## Pressure as a means of setting the volume per atom of HfC (zinc blende)

At what pressure does the volume per atom of HfC (zinc blende) reach 14.582 Å³, within 0.050 Å³? We answer this with PBEsol calculations in Quantum ESPRESSO. Runs are limited to 0, 4, 8 and 12 GPa, and no intermediate settings are available.

The initial calculation at 0 GPa yields 15.578 Å³. So far the value is too high. It is known that pressure lowers the volume per atom. The search therefore moves to 4 GPa, which gives 15.219 Å³. A linear estimate from the last two results places the target near 11.1 GPa. We therefore run at 12 GPa, the closest available setting, and obtain 14.599 Å³. The result is within the tolerance of the target value, so no further runs are needed.